# Finding the pressure that sets the lattice parameter a of Cu2O (Pn-3m)

Which pressure brings the lattice parameter a of Cu2O (Pn-3m) to 4.168 Å within 0.004 Å? Runs with PBEsol in Quantum ESPRESSO 7.5 answer this. We can only run the calculations at 0, 3, 6 and 9 GPa.

The first run, at 0 GPa, gives 4.221 Å. Because pressure usually shortens the lattice parameters, a result that is too high calls for a move toward 3 GPa. That run gives 4.194 Å.

A linear estimate from the last two runs points to about 5.9 GPa. We run the nearest setting, 6 GPa, and get 4.169 Å. The target is met at 6 GPa, with 4.169 Å, after three runs.

Below is the full list of runs, in the order they were made.

| pressure (GPa) | a (Å) |
|---|---|
| 0 | 4.221 |
| 3 | 4.194 |
| 6 | 4.169 |